The task was to set the share of O replaced by S so that Mg2ZnCdO4 (Pm) had a lattice parameter a of 6.4699 Å, within 0.0600 Å. Calculations with LDA in SIESTA answered it. The answer had to come from runs at 0, 25, 50, 75 and 100 %. Those were the only settings allowed.

We started at 0 %. The result was 5.2468 Å.

The first run sat at the edge of the available settings, and its value came out too low. That left one side to search. 50 % came next and gave 5.8881 Å.

Fitting a straight line to the last two points gave about 95 %. At 100 %, the nearest available setting, the value was 6.4446 Å.

The result was close enough to the target of 6.4699 Å. The search ended after three runs.